It is to be determined at which biaxial strain in the (100) plane the volume per atom of SiGe3O8 (Cmmm) reaches 9.54 Å³, within 0.01 Å³. This is answered by calculations with PBE in VASP. No setting other than 0, +0.5, +1 and +1.5 % can be used in a run.

The first run is made at 0 % and gives 9.30 Å³.

So far the result is too low. It is known that stretching a crystal usually gives it more volume. The search is therefore moved to +0.5 %, and 9.38 Å³ is obtained.

The last two runs are joined by a straight line, which meets the target at roughly +1.50 %. A run at +1.5 %, the nearest available setting, yields 9.53 Å³.

This is within the tolerance around the target of 9.54 Å³, and the search is ended after three runs.